At which strain along the line at right angles to a shortest lattice vector under uniaxial stress does the mean nearest-neighbour distance of InB2N3 (single layer) reach 1.581 Å, within 0.001 Å? We answer this with PBE calculations in CP2K. The available settings are 0, +0.75, +1.5 and +3 %, and no others can be used for a run.

The starting run at 0 % comes out at 1.572 Å.

At this point the value is too low. Recall that stretching a crystal usually moves its atoms apart. Following this, we move to +0.75 %, which gives 1.574 Å.

A straight line through the last two runs reaches the target at about +3.37 %. The nearest setting available is +3 %, and it gives 1.580 Å.

This matches the target of 1.581 Å within the tolerance, so the search stops after three runs.

Here are the runs from this section once more, in the order in which they were done.

| strain (%) | mean nearest-neighbour distance (Å) |
|---|---|
| 0 | 1.572 |
| 0.75 | 1.574 |
| 3 | 1.580 |